**Adjustment of shear strain between [11-20] and [1-100] toward a set mean nearest-neighbour distance for K2Mg3Ga3 (R3m)**

The aim was to find the shear strain between [11-20] and [1-100] at which the mean nearest-neighbour distance of K2Mg3Ga3 (R3m) reached 3.099 Å, within 0.001 Å. Calculations with PET-OMat-S in UPET 0.3.1 were used. Runs were possible only at 0, +1.12, +2.25 and +3.38 %.

The first run, at 0 %, gave 3.101 Å. Since the opening run sat at the edge of the available settings and came out too high, only one direction was left to search. +2.25 % followed and returned 3.088 Å. The runs at 0 % and +2.25 % fell on either side of the target. A run at +1.12 %, between the two, gave 3.098 Å. The tolerance was met at this point, and the search for 3.099 Å was complete.